## Identification of a crystal with a specified shear modulus among crystals that contain scandium

This search concerns 14 crystals that contain scandium, of which one with a shear modulus within 5 GPa of 26 GPa is to be found. Each candidate is evaluated separately in UPET 0.3.1 with PET-MAD-S 1.6.

For each candidate, the formation energy has been obtained in earlier calculations. These values are listed here.

```
candidate,structure,formation energy (eV/atom)
Y2Sc4InN7,R3m,-1.80
ScTi5,P-62m,0.04
YScN2,Cm,-2.05
Sc4AlN5,C2/m,-2.02
YSc2F9,Cmmm,-4.31
Sc3GaIn2N6,Cm,-1.10
NaScBi2Sb2,Amm2,-0.38
ScInAg2S4,I-4,-0.95
ScTi4TaGa8,C2/m,-0.47
ScZn2Te3H,P-6m2,-0.55
Sc4CuAu3,Im-3m,-0.71
Sc2GaN3,P-3m1,-1.54
ScVSbP,P6_3mc,-0.87
Sc2CuAg,P4mm,-0.17
```

For crystals that contain scandium, earlier results indicate that the shear modulus is mostly lower where the formation energy is higher. The candidates are chosen on this basis.

1. Starting with Sc2CuAg, a value of 34 GPa was obtained.
2. Since the value was above the target, ScTi5 was tried next, with a higher formation energy of 0.04 eV/atom. The result was 24 GPa.

The value falls within the tolerance, so the search was stopped at this crystal.